For 13 crystals that contain niobium, the question is which one has a longitudinal speed of sound of 6.067 km/s, give or take 0.100 km/s. The longitudinal speed of sound of each candidate is calculated in turn with PET-MAD-S 1.6 in UPET 0.3.1. For each candidate, the table gives the mean atomic mass, which is known beforehand.

```
candidate	structure	mean atomic mass (u)
ZrNb3WC5	R3m	61
NbAs	I4_1md	84
TiTa2NbC4	C2/m	69
Ta3Nb3Al2	Pmm2	109
Ta2NbW5	I4/mmm	172
NaNbSeS	P-6m2	57
NbAuGeC	R3m	94
Ta2Nb3P5	R-3m	80
Ta2NbWSe8	P2/m	106
TaNbB2	P-6m2	74
NbVBC	P3m1	42
Ta2NbWS8	P2/m	75
HfNb2V2N5	R3m	54
```

For crystals that contain niobium, earlier results suggest that the longitudinal speed of sound is mostly lower where the mean atomic mass is higher. Candidates are chosen with this in mind.

The first candidate is Ta2NbW5, and its longitudinal speed of sound comes out as 4.205 km/s.

That is too low, so a crystal with a lower mean atomic mass comes next: Ta3Nb3Al2, with 109 u. It gives 4.689 km/s.

Since the value is below the target, a candidate with a lower mean atomic mass is chosen: Ta2NbWS8, at 75 u. Its result is 5.050 km/s.

With the result too low, HfNb2V2N5 follows, having a lower mean atomic mass of 54 u. It gives 6.674 km/s.

A linear estimate from the last two results gives a mean atomic mass of about 62 u. With 61 u, ZrNb3WC5 is the closest of the remaining crystals, and it yields 7.415 km/s.

The result for ZrNb3WC5 moved away from the target, against the rule of thumb, so mean atomic mass is not all that counts. The search goes on. With the result too high, TaNbB2 follows, having a higher mean atomic mass of 74 u. It gives 6.022 km/s.

This crystal is the one that was looked for, found after six runs.